The pressure at which the lattice parameter c of Zr4In2BO (P-3m1) equals 14.549 Å within 0.010 Å is sought. Calculations are carried out with PET-OMAD-S in UPET 0.3.1. No setting other than 0, 2, 4, 6 and 8 GPa can be used in a run.

The search is started at 0 GPa, where 14.670 Å is found.

The value obtained so far is too high. Since pressure usually shortens the lattice parameters, the next run is made with 4 GPa, which gives 14.550 Å. The search therefore ends, the target of 14.549 Å having been reached within the tolerance after two runs.